The question here is at which share of S replaced by Se the band gap of ZrS2 (single layer) reaches 1.09 eV, to within 0.02 eV. We answer it with GFN1-xTB calculations in tblite 0.8.0. Only a fixed set of settings is available for the runs, namely 0, 25, 50, 75 and 100 %.

At 25 %, the starting point, the calculation yields 0.96 eV.

We are below the target. To learn which way to go, we need a second run, and at 0 % it gives 1.08 eV.

The value is within the tolerance, which completes the search after two runs.